Finding the biaxial strain in the (0001) plane that gives Ti3Pd3Si2Ge (P-62m) a chosen mean nearest-neighbour distance

I want to find the biaxial strain in the (0001) plane at which Ti3Pd3Si2Ge (P-62m) has a mean nearest-neighbour distance of 2.48 Å, within 0.01 Å. For this I use PBE in VASP. The runs I have available cover -3.6, -2.4, -1.2 and 0 % and nothing in between.

I begin at −2.4 %, which gives 2.50 Å.

So far the result is too high, and I know that stretching a crystal usually moves its atoms apart. That points me to −3.6 %. It gives 2.48 Å. The result lies within the tolerance of the target, so I am done after two runs.